The objective is to find, among 15 films with (001) faces, a crystal whose ionisation energy is 4.57 eV within 0.10 eV. Each candidate is calculated separately with PBEsol in Quantum ESPRESSO 7.5. Prior to these calculations, all structures were relaxed with PBE. For each candidate, the band gap is already known from previous calculations and is listed below.

```
candidate       crystal structure                    film  band gap (eV)
ZrGeO4(001)                     –  11 Å, O at the surface           3.60
TiS2(001)                   Fd-3m                   9.8 Å           0.15
KNaTe(001)                   Pnma                  18.8 Å           1.80
Sr2ZrHfO6(001)             P2_1/c                   8.8 Å           3.55
HfGeO4(001)                I4_1/a                   7.9 Å           3.47
ZrGeSO3(001)                    –  11 Å, S at the surface           1.05
KF(001)                 rock salt                  16.3 Å           5.29
SiO2(001)                P4_12_12                   8.9 Å           3.53
ZrHfO4(001)                P2_1/c                  10.8 Å           3.53
ZrO2(001)                I4_1/amd                   8.1 Å           3.21
Hf2Ge3O10(001)                  –  7 Å, Hf at the surface           1.44
HfSiO4(001)                P2_1/c                  10.0 Å           3.33
Ge(001)                   diamond        14.4 Å, H-capped           0.47
ScTaO4(001)                  P2/c                  10.3 Å           3.30
Ti2Ge3O10(001)                  –  7 Å, Ti at the surface           1.55
```

Among films with (001) faces, a larger band gap has in earlier results mostly gone with a higher ionisation energy. The choice of candidates is guided accordingly.

The first candidate is ZrO2(001), whose ionisation energy comes out as 6.00 eV.

To lower the result, the next crystal has a smaller band gap: Ti2Ge3O10(001), at 1.55 eV. Its calculation gives 5.47 eV.

The result lies above the target, so Ge(001) is taken next because of its smaller band gap of 0.47 eV. It gives 4.58 eV.

This crystal meets the target of 4.57 eV within the tolerance and is the one sought.